Here I looked for the biaxial strain in the (100) plane that gives BaTiO3 (P4mm) a density of 6.003 g/cm³, allowing a deviation of 0.010 g/cm³. All runs used PBEsol in VASP. Since the calculations can only be done at -1.5, -0.75, 0, +0.75 and +1.5 %, the question really comes down to which of these settings gets closest.

A first run at 0 % gives 6.119 g/cm³. The current result is too high, and stretching a crystal usually lowers its density. Putting those two together, the next setting to try was +0.75 %. It gave 6.059 g/cm³. From the last two runs, a linear estimate gives about +1.45 %. Taking the nearest available setting, +1.5 %, the result is 6.000 g/cm³. This is close enough to the target of 6.003 g/cm³, and the search ends after three runs.